Finding the biaxial strain in the (111) plane that gives NiSe2 (Pa-3) the wanted strain normal to the plane

The task here is to find the biaxial strain in the (111) plane at which NiSe2 (Pa-3) has a strain normal to the plane of −1.248 %, allowing 0.300 % either way. The calculations use PBEsol in VASP. I can only run the calculation at the following settings: -3, -1.5, +1.5 and +3 %.

My first run is at −1.5 %. The result is 1.369 %. My result is too high at this point. Since a crystal that is stretched in a plane usually gets thinner across it, the next setting should be +3 %. It gives −2.576 %. If I draw a straight line through the last two results, it meets the target near +1.5 %. I run the closest available setting, +1.5 %, and obtain −1.337 %. This is within the tolerance, so the search ends here.

For reference, here are all the runs from this section, in the order I carried them out.

| strain (%) | normal strain (%) |
|---|---|
| −1.5 | 1.369 |
| 3 | −2.576 |
| 1.5 | −1.337 |